## Searching among crystals that contain barium for a given maximum zone-centre phonon frequency without LO shift

Among 13 crystals that contain barium, we look for one whose maximum zone-centre phonon frequency without LO shift comes to 343.19 cm⁻¹, allowing 30.00 cm⁻¹. The maximum zone-centre phonon frequency without LO shift is obtained with PBE in SIESTA 5.4.2, candidate by candidate.

For every candidate the mean nearest-neighbour distance is already known from earlier calculations. The table below collects these values.

| candidate | mean nearest-neighbour distance (Å) |
|---|---|
| BaTe (rock salt) | 3.53 |
| BaPtPb (P-6m2) | 3.09 |
| BaS (NiAs type) | 3.22 |
| BaClF (P4/nmm) | 2.84 |
| BaTiO3 (P4mm) | 2.10 |
| BaS2 (C2/c) | 2.50 |
| BaAlSiH (P3m1) | 2.16 |
| BaSi2 (P4_132) | 2.78 |
| BaSnN3 (cubic perovskite) | 2.35 |
| BaF2 (fluorite) | 2.70 |
| Ba2TaSbO6 (R-3) | 2.19 |
| BaO2 (I4/mmm) | 1.92 |
| Ba3LaBi2 (Immm) | 3.61 |

Earlier results for crystals that contain barium show that those with a larger mean nearest-neighbour distance mostly have a lower maximum zone-centre phonon frequency without LO shift. This trend guides the choice of candidates.

The first candidate is Ba3LaBi2, whose maximum zone-centre phonon frequency without LO shift comes out at 97.68 cm⁻¹. Being too low, the value points to a smaller mean nearest-neighbour distance. Accordingly, BaS (3.22 Å) is calculated next, giving 235.65 cm⁻¹. Drawing a straight line through the last two points, one expects the target at a mean nearest-neighbour distance of roughly 2.92 Å. The nearest remaining crystal is BaClF, with 2.84 Å, which yields 284.62 cm⁻¹. The linear estimate from the last two results is a mean nearest-neighbour distance of about 2.39 Å. Closest to this among those left is BaSnN3 at 2.35 Å, giving 600.22 cm⁻¹. Fitting a straight line to the last two results gives about 2.75 Å as the mean nearest-neighbour distance for the target. With 2.78 Å, BaSi2 is the nearest candidate left, and it comes out at 345.79 cm⁻¹. This crystal is the one sought, and the search ends after five runs.